The target is a uniaxial stress of -1.30 GPa for HfTi3O8 (C2/m), with a tolerance of 0.20 GPa. The strain along [001] under uniaxial stress is varied, and each setting is calculated with PBE in the unnamed code. Only the values -1.6, -0.8, +0.8 and +1.6 % can be sampled in the calculations.

At -1.6 %, the first run gives -2.30 GPa. The last value was too low. It is known that more stretching needs more tensile stress. This points to +0.8 % as the next setting. The run gave 1.17 GPa.

A straight line through the last two runs reaches the target at about -0.91 %. The nearest available setting is -0.8 %, which gives -1.16 GPa. This meets the target of -1.30 GPa within the tolerance. The search ends.